We look for the biaxial strain in the (110) plane that gives AlBN2 (P-4m2) a volume per atom of 8.023 Å³, within 0.020 Å³, using optB88-vdW calculations in VASP 6.6.1. The available runs cover -2, -1, 0, +1 and +2 % and nothing in between.

Starting from -1 %, the calculation gives 8.083 Å³. It is known that stretching a crystal usually gives it more volume. With the current value too high, the search moves to -2 % and obtains 7.987 Å³. No setting reaches the target of 8.023 Å³. It lies between the results for the neighbouring settings -2 % and -1 %, but neither is within the tolerance. The closer of the two is -2 %, with 7.987 Å³, and a straight line between the two results meets the target at about -1.6 %.